Question: at which biaxial strain in the (001) plane does the minimum direct gap of PbS (rock salt) reach 0.75 eV, within 0.01 eV? Calculations with r2SCAN in GPAW answer it. Only the following settings are available: 0, +1, +2 and +3 %.

A first calculation at +3 % yields 0.78 eV.

A value that is too high at an end setting leaves one direction open. The search takes that direction. +2 % gives 0.74 eV.

That meets the tolerance, and the search stops after two runs.

For exactly 0.75 eV, interpolation gives about +2.25 %.